### Setting the volume per atom of WC (P-6m2) by adjusting the biaxial strain in the plane normal to [001]

The aim is to find the biaxial strain in the plane normal to [001] giving WC (P-6m2) a volume per atom of 9.90 Å³, accurate to 0.03 Å³. Each run is an LDA calculation in the unnamed plane-wave code. The runs are restricted to -3, -2.5, -2, -1.5, -1, -0.5, 0, +1 and +1.5 %. No other settings can be used.

At +1 %, the first value obtained is 10.29 Å³.

As stretching a crystal usually gives it more volume, and the result so far is too high, −1 % is tried next. It yields 9.97 Å³.

From a straight line through the last two runs, the target should lie near −1.44 %. A run at −1.5 %, the nearest setting on offer, gives 9.89 Å³.

This is within tolerance. The answer is −1.5 %, where the value is 9.89 Å³, found after three runs.

Here is the full list of runs from this section, in the order they were run.

| strain (%) | volume per atom (Å³) |
|---|---|
| 1 | 10.29 |
| −1 | 9.97 |
| −1.5 | 9.89 |